The task is to find the biaxial strain in the (001) plane at which ScAlGa2N4 (P-42m) has an in-plane stress of −2.1 GPa, within 0.2 GPa, using PBEsol calculations in VASP 6.6.1. Not every setting is open to calculation. Runs can be carried out at -1, -0.5, +0.5 and +1 % only.

To begin with, a calculation at −0.5 % yields −1.0 GPa.

It is well established that more stretching needs more tensile stress. Given that the current value is too high, −1 % is the natural next choice, and it yields −2.1 GPa. Close enough: the search is complete.